**Which of the crystals that contain silicon has the wanted density**

Among 16 crystals that contain silicon, one with a density of 4.0 g/cm³, within 0.3 g/cm³, is sought. Calculations with PET-OMat-S in UPET 0.3.1 are run one candidate at a time. The table below gives the mean atomic mass of each candidate, which is already known.

| candidate | structure | mean atomic mass (u) |
|---|---|---|
| CoNiSi2 | P2_1 | 43.45 |
| HfTiMo2Si4 | C2/m | 66.32 |
| Y2Si2O7 | P2_1/m | 31.45 |
| Ti3NbSi8 | Cm | 38.43 |
| PdIrSiGe | Pm | 99.84 |
| SiGe3O8 | Cmmm | 31.16 |
| Si3Sn2C3 | R3m | 44.71 |
| Ni4PtRuSi6 | I-42m | 58.29 |
| ZrSi3O8 | Cmmm | 25.29 |
| LuSi2 | P6/mmm | 77.05 |
| Si3Sn2 | R-3m | 64.33 |
| Ni3Pd3Si2Ge | Pm | 69.35 |
| PtWSi | Pnma | 135.67 |
| TiTa2NbSi8 | C222 | 60.61 |
| YOs2Si2 | I4/mmm | 105.11 |
| Hf2CoNi3Si4 | Cm | 70.43 |

For crystals that contain silicon, earlier results link the mean atomic mass and the density. A higher mean atomic mass mostly means a higher density. The choice of candidates follows this rule.

For Ti3NbSi8, the first candidate, the calculated density is 4.4 g/cm³. The result is above the target. The next choice is Y2Si2O7, with a lower mean atomic mass of 31.45 u. It gives 4.0 g/cm³. This crystal is the one we looked for. The search ends here.